## Finding the share of Zn replaced by Cd that gives MgZn3O4 (Amm2) the wanted formation energy

The task was to determine the share of Zn replaced by Cd that brings the formation energy of MgZn3O4 (Amm2) to -1.715 eV/atom within 0.020 eV/atom. I used SCAN in VASP 6.6.1 for this. The calculations can only be carried out at 0, 33.3, 66.7 and 100 %, so the answer is limited to these settings.

A first run at 0 % gave a value of -1.954 eV/atom. 33.3 % was tried next, because the first run, made at the end of the range of settings, gave a value that was too low and left candidates on one side only. It gave -1.807 eV/atom.

A linear estimate based on the last two runs gives about 54 %, so I took the nearest available setting, 66.7 %. It gave -1.703 eV/atom. With this result the target is met within the tolerance, after three runs.